# Solution: choosing the biaxial strain in the (001) plane that gives Ta (bcc) its wanted Fermi velocity

The task is to find the biaxial strain in the (001) plane at which Ta (bcc) has a Fermi velocity of 5.883 ×10⁵ m/s, within 0.030 ×10⁵ m/s. The runs use PBEsol in the unnamed code. Runs can be done only at 0, +1, +2 and +3 %.

At 0 %, the first run gives 6.130 ×10⁵ m/s.

At the outermost setting the value was already too high. The remaining settings therefore all lie on one side, and +2 % comes next, giving 5.870 ×10⁵ m/s. Since this lies within the tolerance of the target value, no further runs are needed.